# Which of the crystals of three elements reaches a chosen estimated Vickers hardness

Among 13 crystals of three elements, we seek an estimated Vickers hardness of 8.54 GPa, allowing a deviation of 0.40 GPa. Calculations with PET-MAD-S 1.6 in UPET proceed one candidate at a time.

The starting point is the bulk modulus of each candidate, which earlier calculations supply as follows.

```
candidate  structure  bulk modulus (GPa)
In5As2P3          C2                61.0
Al5Sb2P3          Cm                65.8
Al4GaP5          I-4                79.8
Al5As4P        I-4m2                69.8
Al5As2P3          C2                74.0
Al7Sb5As2        R3m                54.6
Al4As3P        P-4m2                70.3
Si6Ge7Sn         R3m                73.5
AlB4N5           R3m               310.8
GaAlSb2        P-4m2                50.0
GaB2P3          P3m1               126.4
GeSn4C3        P-43m               100.4
GaAl3As4          Pm                68.0
```

Among crystals of three elements, a higher bulk modulus mostly goes with a higher estimated Vickers hardness, as earlier results show. The search uses this relation to choose its candidates. We take Al7Sb5As2 first and obtain an estimated Vickers hardness of 4.58 GPa. Too low a value calls for a higher bulk modulus. With 79.8 GPa, Al4GaP5 fits, and its calculation yields 7.23 GPa. Drawing a straight line through the two latest results, we expect the target at a bulk modulus of roughly 92.3 GPa. GeSn4C3, with 100.4 GPa, lies nearest among the rest. It yields 7.82 GPa. From a linear estimate through the last two points, the target requires a bulk modulus near 125.5 GPa. The nearest remaining candidate is GaB2P3, at 126.4 GPa, which gives 14.69 GPa. This search does not reach its target of 8.54 GPa. After four runs, the results and the guiding rule confine the bulk modulus of the wanted crystal to values between 100.4 GPa and 126.4 GPa, a range that no untried candidate occupies. The value nearest to it is 7.82 GPa, obtained for GeSn4C3.